At what share of Te replaced by S does the density of HgTe (zinc blende) come to 7.59 g/cm³, within 0.01 g/cm³? This is settled by calculations with r2SCAN in VASP. No settings other than 0, 25, 50, 75 and 100 % were accessible to the calculations.

The first run, at 0 %, gives 7.66 g/cm³.
The first run, at the extreme end of the available settings, gives a value above the target, so only the settings on one side remain. The next is 50 %, which gives 7.59 g/cm³.
With this value inside the tolerance, no further runs are needed.